Searching films with (11-20) faces for a target surface energy

Goal: find, among 12 films with (11-20) faces, a crystal whose surface energy is 1.86 J/m² within 0.04 J/m². Calculations use EAM in LAMMPS 22 Jul 2025, one candidate at a time. Earlier calculations already give the mean nearest-neighbour distance of every candidate, listed below.

```
candidate       crystal structure   film  mean nearest-neighbour distance (Å)
CoCu2Ag(11-20)               P3m1  6.5 Å                                 2.52
AlCu(11-20)                  R-3m  6.9 Å                                 2.57
Al3Co(11-20)                 R-3m  7.0 Å                                 2.50
AlAg(11-20)                  R-3m  7.3 Å                                 2.77
TiAlCu(11-20)                P3m1  4.2 Å                                 2.65
Mg(11-20)                    R-3m  9.6 Å                                 3.12
FePd(11-20)                  R-3m  4.0 Å                                 2.55
Cu(11-20)                     hcp  6.4 Å                                 2.51
ZrAl(11-20)               WC type  6.1 Å                                 2.95
AgAu(11-20)                  R-3m  5.7 Å                                 2.73
Ni6Pt(11-20)                 R-3m  5.1 Å                                 2.47
Cu3AgPt(11-20)                R3m  5.5 Å                                 2.53
```

Among films with (11-20) faces, a larger mean nearest-neighbour distance has mostly gone with a lower surface energy in earlier results, so the choice is made with that in mind.

For CoCu2Ag(11-20), the first candidate, the calculated surface energy is 1.45 J/m². Below target, so the next pick is Ni6Pt(11-20), whose mean nearest-neighbour distance, 2.47 Å, is smaller. Result: 2.17 J/m². The linear estimate from the last two results is a mean nearest-neighbour distance of about 2.49 Å. Of the crystals left, Al3Co(11-20), at 2.50 Å, is nearest, and it gives 1.84 J/m². Close enough to 1.86 J/m². This crystal is the one, found after three runs.